### Zr2HfTi2N5 (R3m): finding the biaxial strain in the (0001) plane that gives a chosen mean nearest-neighbour distance

We seek the biaxial strain in the (0001) plane at which the mean nearest-neighbour distance of Zr2HfTi2N5 (R3m) comes to 2.2167 Å, within 0.0010 Å. Each run is a calculation with MACE-MPA-0 in MACE 0.3.16. Calculations can be run only at the settings -1.5, -0.75, 0, +0.75 and +1.5 %.

At 0 %, the calculation yields 2.2117 Å.

The value so far is too low. It is known that stretching a crystal usually moves its atoms apart. The next setting is therefore +1.5 %, on the side this points to. It gives 2.2233 Å.

A linear estimate from the last two runs puts the target near +0.65 %. We run at +0.75 %, the closest available setting, and obtain 2.2173 Å.

This value is close enough to the target of 2.2167 Å. No further run is needed.